# Pressure needed for a chosen lattice parameter a in Zn3GaInO6 (R3m)

Goal: find the pressure that gives Zn3GaInO6 (R3m) a lattice parameter a of 3.29 Å, to within 0.01 Å. Each run is a WC calculation in SIESTA 5.4.2. The search is limited to 0, 3, 6 and 12 GPa. Runs at other settings are not possible.

The first run, at 0 GPa, gives 3.31 Å. So far the result is too high. We know that pressure usually shortens the lattice parameters. This points to 3 GPa, which gives 3.29 Å. That matches 3.29 Å within the tolerance, and the search is done.